At what biaxial strain in the (001) plane does the density of states near the Fermi level of TiRh (P4/mmm) reach 1.23 states/eV per atom, within 0.01 states/eV per atom? Calculations with r2SCAN in GPAW answer this. Only 0, +1.2, +2.4 and +3.6 % are open to calculation.

We start at +3.6 % and get 1.29 states/eV per atom. The value from the first run is too high. That run used an extreme setting, so every remaining setting lies on one side. We try +1.2 % next and get 1.19 states/eV per atom. Assuming a straight line through the last two runs, the target falls at about +2.2 %. The nearest setting, +2.4 %, gives 1.23 states/eV per atom. That is within the tolerance, so no further run is needed. Total: three runs.